A target Debye temperature among crystals that contain silicon

One candidate at a time, PET-OMat-S runs in UPET 0.3.1 look for a crystal among 11 crystals that contain silicon with a Debye temperature of 243.30 K, within 20.00 K. Below, the mean atomic mass of each candidate, known in advance.

| candidate | structure | mean atomic mass (u) |
|---|---|---|
| VCoSi4 | R-3m | 37 |
| Co2Ni2SiGe3 | Pm | 60 |
| NaPdSi2 | Cmcm | 46 |
| SrEuSiGe3 | Imm2 | 81 |
| Ta3NbSi4 | Pmmm | 94 |
| Si5Sn2C | P-42m | 49 |
| SiGe | P3m1 | 50 |
| TaSiC2 | R3m | 58 |
| NiIrSi4 | P4/mmm | 61 |
| CrFe4SiB2 | I4/mcm | 41 |
| Si4GePbN8 | I-4 | 36 |

Since a higher mean atomic mass has mostly meant a lower Debye temperature for crystals that contain silicon in earlier results, the next candidate is picked by its mean atomic mass.

First candidate: SiGe, with a Debye temperature of 437.20 K. The result is too high. Next comes SrEuSiGe3, whose mean atomic mass is higher (81 u). It gives 230.32 K. With this result the search has found its crystal, after two runs.